### Matching a required density within crystals that contain oxygen

We search 11 crystals that contain oxygen for one with a density of 4.239 g/cm³ to within 0.200 g/cm³, computing each candidate in turn with LDA in SIESTA.

The mean atomic mass of each candidate is already known and listed below.

| candidate | mean atomic mass (u) |
|---|---|
| KLiNb2O6 (R3) | 32.78 |
| MgAl2O4 (spinel) | 20.32 |
| CrBiO3 (R3c) | 61.79 |
| Mg3ZnO4 (P-6m2) | 25.29 |
| ZrPbSeO2 (P4/mmm) | 81.88 |
| InFeO3 (R-3c) | 43.73 |
| Ca2SiO4 (I4/mmm) | 24.61 |
| MgO (P4_2/mnm) | 20.15 |
| WSiO4 (Pnna) | 45.99 |
| SrZrO3 (P4mm) | 45.37 |
| Ti3VO8 (C222) | 26.88 |

Guided by earlier results for crystals that contain oxygen, in which the density is mostly higher where the mean atomic mass is higher, the search proceeds accordingly. The search begins with Ca2SiO4. Its calculated density is 3.983 g/cm³. The value is too low. Next comes Ti3VO8, with a higher mean atomic mass of 26.88 u, giving 4.116 g/cm³. No further candidates need to be examined, since this crystal meets the tolerance.